Share of Sb replaced by As as a means to set the Young's modulus of GaIn4Sb5 (Imm2)

This section finds the share of Sb replaced by As at which GaIn4Sb5 (Imm2) has a Young's modulus of 56.78 GPa, within 0.60 GPa. The runs use PET-OMat-S in UPET 0.3.1. The available runs are limited to 40, 60, 80 and 100 %.

The first run, at 60 %, gives 60.51 GPa. This is too high. One run does not show which way to go. So a second run is made at 40 %. It gives 56.60 GPa. This lies close enough to the target of 56.78 GPa. The search stops after two runs.